Finding the biaxial strain in the (010) plane that gives VWO4 (Pmn2_1) the wanted density

This memo tracks a search on VWO4 (Pmn2_1). The biaxial strain in the (010) plane is varied until the density is 7.529 g/cm³ within 0.020 g/cm³. All runs use PBE in VASP 6.6.1. Results can be obtained only for -1.5, 0, +1.5 and +3 %.

The first run is at 0 %. It gives 7.643 g/cm³. The last result was too high. The next step follows because stretching a crystal usually lowers its density. It is +3 %, which gives 7.438 g/cm³. The last two points, joined by a straight line, hit the target near +1.7 %. Next run: +1.5 %. Result: 7.535 g/cm³. That meets the target. +1.5 % gives 7.535 g/cm³. The search took three runs.